## Finding the biaxial strain in the (001) plane for a target strain normal to the plane in Al8CuRuMo2 (Pmm2)

This search concerns Al8CuRuMo2 (Pmm2) and its strain normal to the plane. The target is -0.9 %, with a tolerance of 0.1 %. The setting to vary is the biaxial strain in the (001) plane, and the runs use PBEsol in VASP. The available settings are limited to -2, -1, +1 and +2 %.

The search starts at +1 %. The result is -0.5 %. The last value was too high. It is known that a crystal that is stretched in a plane usually gets thinner across it. We therefore try +2 %. With this setting the result is -0.9 %. This is within the tolerance of the target. The search stops here.